Question: at which strain along [001] under uniaxial stress does the volume per atom of LiAl (Fd-3m) reach 16.26 Å³, within 0.01 Å³? Answered with PBE calculations in GPAW 26.7.0. Only the settings 0, +1, +2 and +3 % are open for runs.

The first run, at 0 %, gives 16.11 Å³. The value so far is too low. Since stretching a crystal usually gives it more volume, the next setting is +1 %, which gives 16.15 Å³. On a straight line through the last two runs, the target falls at about +3.8 %. The run at +3 %, closest to that, gives 16.26 Å³. This meets the target within the tolerance, and no further runs are needed.